Target: a mean nearest-neighbour distance of 2.071 Å for AlB2As3 (P-6m2), within 0.002 Å, set by pressure. Runs use PBE+D3(BJ) in the unnamed code. Runs can be performed at 0, 2, 4, 6 and 8 GPa and at no other setting.

The first run, at 2 GPa, gives 2.081 Å. Because pressure usually brings the atoms closer together, a value that is too high calls for a move to 6 GPa. That setting gives 2.062 Å.

By a straight line through the last two results, the target lies at about 4.1 GPa. Run at the nearest setting, 4 GPa: 2.071 Å. This meets the target within the tolerance, and no further runs are needed.